### How the biaxial strain in the (0001) plane sets the mean nearest-neighbour distance of MgCdPI (P3m1)

For MgCdPI (P3m1), we look for the biaxial strain in the (0001) plane that brings the mean nearest-neighbour distance to 2.5490 Å, allowing a tolerance of 0.0010 Å. Each run is a PBE+D3(BJ) calculation in GPAW 26.7.0. Only the following settings can be computed: -1, -0.5, 0, +0.5 and +1 %.

The first run, at 0 %, gives 2.5583 Å.

We know that stretching a crystal usually moves its atoms apart. With the current value too high, this points to -1 % as the next setting, and the run there gives 2.5490 Å.

This value is close enough to the target, so the search is finished.